Tuning the density of GdN (rock salt) by biaxial strain in the (110) plane

The question addressed here is what biaxial strain in the (110) plane gives GdN (rock salt) a density of 9.03 g/cm³, allowing a deviation of 0.01 g/cm³. It is answered by calculations with PET-OMat-S in UPET. Only the following settings can be computed: -1, -0.5, 0, +0.5 and +1 %.

The value obtained at +0.5 %, the starting point, is 9.09 g/cm³. The result up to this point is too high. Given that stretching a crystal usually lowers its density, the setting +1 % is taken next, and it gives 9.03 g/cm³. The tolerance is satisfied with this run, which concludes the search after two runs.